Setting the elastic constant C33 of MgH2O2 (P-3m1) by varying the biaxial strain in the (0001) plane

Using PBE+D3(BJ) in Quantum ESPRESSO 7.5, we search for the biaxial strain in the (0001) plane at which the elastic constant C33 of MgH2O2 (P-3m1) equals 73 GPa, give or take 1 GPa. Calculations are available only at 0, +1, +2 and +3 %, so the answer has to be one of these settings.

A first calculation at +3 % yields 69 GPa. Too low at the outermost setting: the remaining candidates all lie on one side. Moving to +1 %, we obtain 76 GPa.

Fitting a straight line to the last two runs puts the target at about +1.9 %. We take +2 %, as close as we can get, and find 73 GPa. Since this is within the tolerance of the target value, the search is complete after three runs.

The complete sequence of runs is set out in the following table.

| strain (%) | C33 (GPa) |
|---|---|
| 3 | 69 |
| 1 | 76 |
| 2 | 73 |